Finding the biaxial strain in the (0001) plane at which In4CdP4S (R3m) reaches a chosen minimum direct gap

For In4CdP4S (R3m), the question is what biaxial strain in the (0001) plane gives a minimum direct gap of 0.457 eV, within 0.006 eV. Runs at different settings were calculated in SIESTA with PBEsol+D3. For the relaxation of the crystal structures, HSE06 was used, a different method from the one behind these values. Calculations can only be carried out at the following settings: -1, 0, +1 and +2 %.

The first run, at 0 %, gives 0.555 eV. The value is above the target. Since a single run does not show the direction, a second run at +2 % is needed, and it gives 0.456 eV.

The result is within the tolerance, so the search is complete after two runs. If the runs are interpolated, the setting for exactly 0.457 eV comes out as about +1.98 %.